## Finding the thickness of a film with (001) faces at which HfO2 (I4_1/amd) reaches a target minimum direct gap

Calculations with PBE in SIESTA were used to determine the thickness of a film with (001) faces at which HfO2 (I4_1/amd) attains a minimum direct gap of 3.98 eV, within 0.02 eV. Within this study, runs can be made at 5.3, 7.9, 10.6 and 13.2 Å and at no other setting.

Starting from 10.6 Å, we obtain 3.61 eV.

Being too low, the result alone does not indicate the way to go, so we tried 13.2 Å next and obtained 3.57 eV.

Going in the opposite direction, to 7.9 Å, gives 3.73 eV.

Continuing beyond the previous setting to 5.3 Å gives 3.98 eV.

This lies within the tolerance, and the search for 3.98 eV ended after four runs.

Below, each run discussed in this section is listed in the sequence in which it was made.

\begin{tabular}{lr}
\hline
thickness (Å) & minimum direct gap (eV) \\
\hline
10.6 & 3.61 \\
13.2 & 3.57 \\
7.9 & 3.73 \\
5.3 & 3.98 \\
\hline
\end{tabular}